Which of 8 crystals of space group P31m has a bulk modulus of 160.93 GPa, within 3.00 GPa? The bulk modulus is calculated with PBE in the unnamed code, one candidate at a time. Values of the mean nearest-neighbour distance from earlier calculations are collected below for all candidates.

```
candidate      mean nearest-neighbour distance (Å)
Mg2Zn3CdO6                                  2.0039
Al6As3P2N                                   2.2149
In6As3P2N                                   2.4446
Al6Sb3AsP2                                  2.4856
Zn3Hg3TeSe3S2                               2.5002
MgZn2Si3N6                                  1.7906
Ga6As3P2N                                   2.2434
Al3In3Sb2As3P                               2.5398
```

For crystals of space group P31m, earlier results indicate that the bulk modulus is mostly lower where the mean nearest-neighbour distance is larger, which informs the choice of candidate.

The search begins with Mg2Zn3CdO6, which gives 116.35 GPa. MgZn2Si3N6 follows, as its mean nearest-neighbour distance of 1.7906 Å is smaller and the last result was too low. The result is 159.32 GPa. With the target of 160.93 GPa met within the tolerance, this crystal is the one that was looked for.